**Adjusting thickness of a film with (001) faces to reach a target band gap for CaSO4 (Cmcm)**

The aim here is to find the thickness of a film with (001) faces for which CaSO4 (Cmcm) has a band gap of 7.124 eV, to within 0.020 eV. Calculations were carried out with Quantum ESPRESSO 7.5 at the HSE06 level. The crystal structures had previously been relaxed with r2SCAN. Runs are available at 3.5, 7, 10.5 and 14 Å and at no other settings.

The first run, at 10.5 Å, gives 7.189 eV. Since the first value is above the target and its dependence on the setting is not yet known, a second run at 14 Å was made. The result is 7.232 eV. The last step went in the wrong direction, so the next run was made on the other side, at 3.5 Å. It gives 6.431 eV. Since the target is bracketed by the runs at 3.5 Å and 10.5 Å, the next calculation was made at 7 Å, within this interval, and yields 7.129 eV. With the target of 7.124 eV now matched within the tolerance, the search ends after four runs.

The table below lists all the calculations described above in the order in which they were carried out.

```
thickness (Å)  band gap (eV)
10.5                   7.189
14                     7.232
3.5                    6.431
7                      7.129
```